At which shear strain between [001] and [100] does the mean nearest-neighbour distance of WSi2 (I4/mmm) reach 2.573 Å, within 0.001 Å? This question is answered by calculations with r2SCAN in the unnamed plane-wave code. Calculations can be carried out only at the following settings: 0, +1.8, +3.6 and +5.4 %.

A first calculation is made at 0 %. The result is 2.589 Å.

An initial value above the target, obtained at the limit of the range, left settings on only one side to try. Next was +3.6 %: 2.580 Å.

A linear estimate from the last two runs places the target near +6.4 %. We therefore run at +5.4 %, the closest setting available, and obtain 2.573 Å.

Since this is within the tolerance, the search is complete.